Calculations with PBE in VASP were used to find the biaxial strain in the (010) plane at which Si3Ge5 (Pm) has a density of 4.18 g/cm³, within 0.01 g/cm³. Runs can be performed at -1, 0, +1 and +2 %, and at no other setting.

At 0 %, the first calculation gave 4.12 g/cm³. So far the result is too low. It is known that stretching a crystal usually lowers its density. The search therefore moves to −1 %. There the value is 4.18 g/cm³. This meets the tolerance. In total, the search required two runs.